**Search among sheets that contain chlorine by electron affinity**

Calculations with HSE06@PBE in GPAW 26.7.0, done for one candidate at a time, are used to find which of 9 sheets that contain chlorine has an electron affinity of 1.89 eV, within 0.09 eV. Before these calculations, all structures had been relaxed with r2SCAN+D3(BJ).

Known values of band gap, from earlier calculations, are collected in the table below for all candidates.

| candidate | form | band gap (eV) |
|---|---|---|
| Bi2BrClO2 | 2 layers | 3.33 |
| Cd2I3Cl | 2 layers | 2.96 |
| YCl3 | 2 layers | 6.42 |
| MgCd2Cl6 | single layer | 5.55 |
| AlClO | 2 layers | 7.48 |
| AlCl3 | 2 layers | 6.88 |
| Mg3ICl5 | single layer | 6.15 |
| CdCl2 | turned 180°, Cl over Cl | 5.15 |
| AgBiCl2O | single layer | 2.58 |

In earlier results for sheets that contain chlorine, those with a larger band gap were mostly the ones with a smaller electron affinity. This is used to pick the next candidate.

The first candidate is Cd2I3Cl, with an electron affinity of 3.93 eV.

With the value above the target, YCl3 is tried next for its larger band gap of 6.42 eV. The result is 2.83 eV.

Since the result is too high, the next candidate has a larger band gap. AlClO, with 7.48 eV, gives 1.40 eV.

From a linear estimate through the last two results, the target lies near a band gap of 7.12 eV. The closest remaining candidate is AlCl3, at 6.88 eV, which gives 1.93 eV.

This is the crystal that was looked for, and the search ends here.